Goal: a defect formation energy of 1.98 eV, within 0.10 eV, among 10 point defects in crystals that contain mercury. Method: PBEsol in GPAW, applied to one candidate after another.

Previous calculations already give one property for each candidate. That property is the outward shift of the neighbours. The table shows it.

```
candidate     crystal structure                                             defect  mean outward shift of neighbours (Å)
Cd5HgS6                      Cm          S vacancy (site 3 of 6), cell of 23 atoms                                 −0.23
CdHg3Te3Se                 Pmm2                Hg-on-Cd antisite, cell of 32 atoms                                  0.01
CdHgSnS4                    I-4                Sn-on-Hg antisite, cell of 35 atoms                                  0.19
CdHg2S3                    P3m1         Hg vacancy (site 1 of 2), cell of 23 atoms                                 −0.15
Cd4Hg2SeS5                 P3m1         Cd vacancy (site 4 of 4), cell of 35 atoms                                 −0.11
Zn2HgSeS2                  P3m1         Zn vacancy (site 1 of 4), cell of 35 atoms                                 −0.15
Cu6Hg3As4S12                 R3  Hg-on-As antisite (site 2 of 2), cell of 25 atoms                                  0.31
CdHgTeSe                   Pmm2                Te-on-Hg antisite, cell of 32 atoms                                  0.08
Zn7HgTe2S6                 P3m1          S vacancy (site 3 of 6), cell of 47 atoms                                 −0.41
CdHgTeS                     R3m                       Hg vacancy, cell of 27 atoms                                 −0.06
```

The trend holds within point defects in crystals that contain mercury. Earlier results link a larger outward shift of the neighbours to a lower defect formation energy in most cases. So the outward shift of the neighbours guides the choice. Starting with the S vacancy in Cd5HgS6, we obtain 2.75 eV. The last result is too high. So the next candidate has a larger outward shift of the neighbours: the Cd vacancy in Cd4Hg2SeS5, at −0.11 Å. It gives 3.67 eV. The Cd vacancy in Cd4Hg2SeS5 did not behave as the rule of thumb predicts. Its result is further from the target. The outward shift of the neighbours is only part of the picture. We are above the target. We pick a crystal with a larger outward shift of the neighbours. That is the Sn-on-Hg antisite in CdHgSnS4, with 0.19 Å, and it gives 0.41 eV. The linear estimate from the last two results is an outward shift of the neighbours of about 0.05 Å. Among the remaining candidates, the Te-on-Hg antisite in CdHgTeSe is nearest, with 0.08 Å. The result is 1.95 eV. This is the crystal we wanted. No further candidates are needed.